The search covers 13 crystals of space group P3m1, of which one with a density of states near the Fermi level of 0.350 states/eV per atom, to within 0.010 states/eV per atom, is required. Each candidate is calculated individually with PBE in CP2K 2026.2. Earlier calculations provide the volume per atom for every candidate, as given in the following table.

```
candidate	volume per atom (Å³)
HfWCN	11.165
In2CO	17.261
ZnSiAs2	22.808
ZrHfAlN3	10.933
WMoSiC	12.615
Ga2CO	12.923
Al2AsN	16.405
In2BAs3	24.473
In2SbP	31.553
AlCu	14.063
Ge3C	17.835
Al2CuRh2	15.328
NbSiGeC	16.722
```

Previous results for crystals of space group P3m1 indicate that the density of states near the Fermi level is mostly lower where the volume per atom is larger. This relation informs the selection.

AlCu is calculated first and gives 0.288 states/eV per atom. To raise the result, the search moves to a smaller volume per atom, selecting HfWCN (11.165 Å³). The value obtained is 0.372 states/eV per atom. Drawing a straight line through the two most recent results, the target corresponds to a volume per atom of approximately 11.924 Å³. The closest remaining candidate is WMoSiC, at 12.615 Å³, which gives 0.351 states/eV per atom. This crystal thus satisfies the criterion, and the search ends here.